**Adjusting the pressure to obtain a chosen lattice parameter c for Cd2GeSnO6 (R3)**

To find out at which pressure the lattice parameter c of Cd2GeSnO6 (R3) equals 13.257 Å to within 0.030 Å, a series of PBE calculations was run in GPAW 26.7.0. Only the settings 0, 4, 8, 12 and 16 GPa were available for the runs.

The search begins at 12 GPa, where the result is 13.134 Å. It is known that pressure usually shortens the lattice parameters. As the current value was too low, this pointed towards 8 GPa, and that run returned 13.252 Å. Since this result lies within the tolerance, the search was complete after two runs.